## Screening crystals of space group R3m for a specified net spin moment per atom

The aim is to find, among 10 crystals of space group R3m, one with a net spin moment per atom of 0.29 μB, within 0.04 μB. Candidates are calculated one by one with PBEsol in VASP 6.6.1. Earlier calculations give the mean nearest-neighbour distance of each candidate:

```json
[
  {"candidate": "Co2Pt2SnSb", "mean nearest-neighbour distance (Å)": 2.5848},
  {"candidate": "VPO3", "mean nearest-neighbour distance (Å)": 1.7273},
  {"candidate": "Co2Cu3AgBi2", "mean nearest-neighbour distance (Å)": 2.5108},
  {"candidate": "Mn2CdPdSb2", "mean nearest-neighbour distance (Å)": 2.6666},
  {"candidate": "MnZn4Se5", "mean nearest-neighbour distance (Å)": 2.4482},
  {"candidate": "Li3Ti2Ir3B", "mean nearest-neighbour distance (Å)": 2.1556},
  {"candidate": "KMnSe2", "mean nearest-neighbour distance (Å)": 2.7420},
  {"candidate": "MnCuTeSe", "mean nearest-neighbour distance (Å)": 2.6170},
  {"candidate": "VGaGeC", "mean nearest-neighbour distance (Å)": 2.0176},
  {"candidate": "CoNi2Pt2", "mean nearest-neighbour distance (Å)": 2.5369}
]
```

For crystals of space group R3m, previous results link a larger mean nearest-neighbour distance to a larger net spin moment per atom in most cases, which informs the next choice.

The search starts with MnCuTeSe, which gives 1.01 μB.

To bring the value down, Li3Ti2Ir3B is taken next, with a smaller mean nearest-neighbour distance of 2.1556 Å. It gives 0.02 μB.

The value is below the target, so MnZn4Se5 comes next. Its mean nearest-neighbour distance, 2.4482 Å, is larger, and its result is 0.50 μB.

The search stops here with no match. For the mean nearest-neighbour distance, the results so far and the search rule give a range of 2.1556 Å to 2.4482 Å, which contains no untried candidate. In total, three runs were made, and the closest was MnZn4Se5 with 0.50 μB.